### A screen of crystals of space group I-4m2 by Young's modulus

This page records a search among 9 crystals of space group I-4m2 for a Young's modulus of 187.81 GPa (tolerance 4.00 GPa). Each candidate was calculated individually with r2SCAN as implemented in VASP 6.6.1. Earlier calculations provide the volume per atom for every candidate, as given in the following table.

```json
[
  {"candidate": "Ga3AsP2", "volume per atom (Å³)": 21.049},
  {"candidate": "In3As2P", "volume per atom (Å³)": 27.544},
  {"candidate": "Be4CdSe3S2", "volume per atom (Å³)": 18.014},
  {"candidate": "Ga2BAsP2", "volume per atom (Å³)": 17.881},
  {"candidate": "Al3AsP2", "volume per atom (Å³)": 21.246},
  {"candidate": "In3As2N", "volume per atom (Å³)": 23.494},
  {"candidate": "SiGeSn2O8", "volume per atom (Å³)": 11.037},
  {"candidate": "LaNbSi2O8", "volume per atom (Å³)": 11.858},
  {"candidate": "Be2Cd3Se4S", "volume per atom (Å³)": 23.047}
]
```

Within crystals of space group I-4m2, the volume per atom and the Young's modulus have mostly moved in opposite directions in earlier results, those with a larger volume per atom having a lower Young's modulus. The next candidate is chosen accordingly. For SiGeSn2O8, the first candidate, the calculated Young's modulus is 234.29 GPa. The next candidate is Be4CdSe3S2, selected for its larger volume per atom of 18.014 Å³, since the previous value was too high. Its result is 108.81 GPa. Linear estimate from the last two results: a volume per atom of about 13.621 Å³. The closest remaining candidate is LaNbSi2O8, at 11.858 Å³. It gives 185.55 GPa. Since the value is within the tolerance, this crystal is identified as the one sought, and no further candidates need to be examined.